The question here is which thickness of a film with (010) faces brings the band gap of Ba3P4 (Fdd2) to 1.60 eV, within 0.03 eV. I ran HSE06@PBE in GPAW to find it. I used structures relaxed with r2SCAN as input for these calculations. The available runs cover 4.6, 9.2, 13.8 and 18.3 Å and nothing in between.

At 18.3 Å the result is 1.02 eV. My first run used a setting at one end of the available range, and the value came out too low. That left only the settings on one side. I ran 13.8 Å next, and it gave 1.04 eV. Since the last step fell short, I continue to 9.2 Å and get 1.22 eV. That moved toward the target without reaching it. Next is 4.6 Å, further on, which gives 1.62 eV. This result meets the target within the tolerance, and four runs were enough.